### Finding the right strain along [11-20] under uniaxial stress for a chosen density in AlIn2As3 (P3m1)

The question here is which strain along [11-20] under uniaxial stress brings the density of AlIn2As3 (P3m1) to 5.13 g/cm³, within 0.01 g/cm³. We answer it with PBEsol calculations in GPAW. Runs are possible at -3.6, -2.4, -1.2 and 0 %, and at no other settings.

The first run, at 0 %, gives 5.07 g/cm³. The value so far is too low. Since stretching a crystal usually lowers its density, the next setting to try is -2.4 %, which gives 5.13 g/cm³. This meets the target of 5.13 g/cm³ within the tolerance, so no further runs are needed. In all, the search took two runs.